## Finding the biaxial strain in the (111) plane at which Cs2PtI6 (Fm-3m) reaches a target density

Target: a density of 5.111 g/cm³ for Cs2PtI6 (Fm-3m), within 0.009 g/cm³. Setting to vary: biaxial strain in the (111) plane. Each value is calculated with r2SCAN in GPAW. The setting is limited to a fixed set. It can take -0.75, 0, +0.75 and +1.5 %, and nothing in between.

Starting at +0.75 % gives 5.173 g/cm³.

The value so far is too high. Since stretching a crystal usually lowers its density, the next setting is +1.5 %. It gives 5.117 g/cm³.

This is within the tolerance. The search ends after two runs.